The aim is to find the biaxial strain in the (0001) plane that gives AlGa3O6 (R3) a strain normal to the plane of 0.86 %, to within 0.20 %. We run calculations with PBE in VASP to find it. The runs are limited to -3, -1.5, +1.5 and +3 %.

We start at +1.5 %. The result is −0.95 %. The result was too low, so the setting had to change. From physics, a crystal that is stretched in a plane usually gets thinner across it. This points to −3 %, which gave 2.03 %.

The last two runs give a linear estimate of about −1.2 %. The nearest available setting is −1.5 %. It gives 0.99 %. So the target of 0.86 % is met within the tolerance. It took three runs.